To find the pressure that gives TlAuPd2 (P4_2/mmc) a lattice parameter c of 6.06 Å (within 0.01 Å), I ran VASP 6.6.1 with r2SCAN at several settings. Keep in mind that the settings are limited to 0, 2, 4 and 6 GPa.

The starting point was 0 GPa, which gave 6.12 Å. We are too high at this point. It is known that pressure usually shortens the lattice parameters. That points to 2 GPa, which gives 6.10 Å. A straight line through the last two runs reaches the target at about 6.0 GPa. The nearest available setting is 6 GPa. It gave 6.06 Å. This lies within the tolerance of the target. The search took three runs.